Which of these 13 crystals that contain bismuth has a formation energy of -0.63 eV/atom, within 0.02 eV/atom? I calculate the formation energy one candidate at a time, with r2SCAN+D4 in VASP 6.6.1. Known mean nearest-neighbour distances of the candidates, from earlier calculations:

```
candidate     structure  mean nearest-neighbour distance (Å)
InBiTe3             R3m                                3.004
Bi4Te4SeS          P2/m                                3.034
BiSbTe3            P2/m                                3.050
BiSbTe3             R3m                                3.063
BiSeCl             Pnma                                2.815
Bi2Sb2Te3Se3       C2/m                                2.898
Bi2SeSCl2        Pmc2_1                                2.762
BiSbTe3            R-3m                                3.063
BiSCl              Pnma                                2.710
Bi4Se3SCl4           Pm                                2.788
AlGa3BiAs3         Amm2                                2.482
BiSbTe2S            R3m                                2.928
Bi3Se4             R-3m                                2.904
```

For crystals that contain bismuth, I know from earlier results that the formation energy is mostly higher when the mean nearest-neighbour distance is larger. I pick candidates accordingly.

I begin with Bi4Se3SCl4 and get a formation energy of -0.81 eV/atom.

That is below the target. Next is Bi2Sb2Te3Se3, with a larger mean nearest-neighbour distance of 2.898 Å. Result: -0.28 eV/atom.

Linear estimate: the target lies near a mean nearest-neighbour distance of 2.825 Å. The closest remaining candidate is BiSeCl (2.815 Å), which gives -0.80 eV/atom.

I found no match. From the results so far and the rule behind the search, the crystal I want should have a mean nearest-neighbour distance between 2.815 Å and 2.898 Å, but none of the untried candidates falls in that range. The closest was BiSeCl, at -0.80 eV/atom.